Search for the share of N replaced by C at which ZrN (rock salt) reaches a given product of resistivity and mean free path

At which share of N replaced by C does the product of resistivity and mean free path of ZrN (rock salt) reach 10.23 ×10⁻¹⁶ Ω m², within 1.00 ×10⁻¹⁶ Ω m²? Calculations with PBE in VASP answer this. Runs are possible only at 0, 33.3, 66.7 and 100 %.

A first run at 66.7 % yields 14.18 ×10⁻¹⁶ Ω m². To find the direction from a result that is too high, a second run is made at 0 %, giving 6.74 ×10⁻¹⁶ Ω m².

The linear estimate from the last two runs is about 31 %. The next run uses the nearest available setting, 33.3 %, and gives 9.56 ×10⁻¹⁶ Ω m². The result lies within the tolerance of the target, and the search stops after three runs.